Target: a lattice parameter a of 11.122 Å for Tl3PBr6 (Fm-3m), within 0.010 Å. The setting varied is pressure, and the lattice parameter a is calculated with PET-OMat-S using UPET. Only the following settings can be checked: 0, 0.5, 1 and 1.5 GPa.

A first calculation at 0 GPa returns 11.305 Å. So far the value is too high, and pressure usually shortens the lattice parameters. On that basis 0.5 GPa is next. Outcome: 11.212 Å.

The next setting comes from a straight line through the last two runs, which hits the target at roughly 0.98 GPa. Nearest available is 1 GPa, with 11.126 Å. This lies within tolerance of the target of 11.122 Å, and the search ends after three runs.